For InBr (Cmcm) we are looking for the pressure that gives a mean nearest-neighbour distance of 2.95 Å, with a tolerance of 0.01 Å. The calculations use r2SCAN in GPAW. Keep in mind that runs are possible only at 0, 1.5, 3 and 4.5 GPa, and at no other setting.

The first run is at 1.5 GPa, and it gives 2.97 Å. The result is too high. It helps to recall that pressure usually brings the atoms closer together. Following that, we try 4.5 GPa, which gives 2.93 Å. Putting a straight line through the last two results puts the target at roughly 3.0 GPa. The closest setting is 3 GPa, and there we get 2.95 Å. That is within the tolerance, and the search stops after three runs.